### Setting the volume per atom of Cd4Se3S (Cm) by adjusting the strain along [010] under uniaxial stress

Aim: find the strain along [010] under uniaxial stress at which Cd4Se3S (Cm) has a volume per atom of 27.85 Å³, within 0.01 Å³, using AM05 in VASP 6.6.1. Calculations can be done at 0, +1, +2 and +3 % and at no other settings.

At 0 %, the first run gives 27.70 Å³.

Stretching a crystal usually gives it more volume. With the current value too low, the next setting is +2 %, which yields 27.85 Å³.

The result is within tolerance, which ends the search after two runs.